This entry searches 14 crystals that contain oxygen for a longitudinal speed of sound of 4.719 km/s, within 0.200 km/s. Each candidate is calculated in turn with PBE in the unnamed plane-wave code.

The table below gives the known mean atomic mass of every candidate.

```
candidate,structure,mean atomic mass (u)
LuNbGe2O8,I-4m2,45.1
V2In4O7,P-3m1,51.8
RbK3Ni2O4,Amm2,38.4
Li7InO4,C2/m,18.9
AlGa2InO6,R3,37.7
V2Cd2O7,C2/m,39.9
CO2,P4_12_12,14.7
CaRuO3,cubic perovskite,37.8
Zn2NiO3,P-3m1,39.6
Ti2ZnGeO6,R3,33.0
Sc2AlGaO6,R3,28.3
Ag2O,CdI2 type,77.2
ZnCdO2,P3m1,52.4
YVO3,cubic perovskite,37.6
```

The choice is guided by earlier results for crystals that contain oxygen. In these, a higher mean atomic mass mostly comes with a lower longitudinal speed of sound.

First candidate: Ag2O, with a longitudinal speed of sound of 3.776 km/s. Below the target. The search turns to ZnCdO2, whose mean atomic mass is 52.4 u, a lower value. Its result is 4.800 km/s. The crystal meets the target. No further candidates are needed.